I am searching for the pressure that brings the change in volume per atom of Bi (P4/nmm) to -1.13 %, within 0.20 %. Each run is a MACE-MPA-0 calculation in MACE. The settings open to me are 0.5, 1, 1.5 and 2 GPa, and nothing else.

I started at 1.5 GPa and got -3.64 %. That falls short of the target. I needed a second point to see the direction and took 0.5 GPa: -1.21 %. That matches -1.13 % within tolerance. Done.